This search aims to find the pressure at which Sc (hcp) attains a maximum zone-centre phonon frequency without LO shift of 237 cm⁻¹, to within 1 cm⁻¹, using PBE calculations in VASP. Runs were possible at 0, 1.5, 3 and 4.5 GPa and at no other settings, which limits the question to these points.

A first calculation at 0 GPa gives 227 cm⁻¹. With the first run at a limit of the range and its value too low, the search could move in one direction only. It turned next to 1.5 GPa, and the result was 237 cm⁻¹. The result falls within the tolerance, which ends the search after two runs.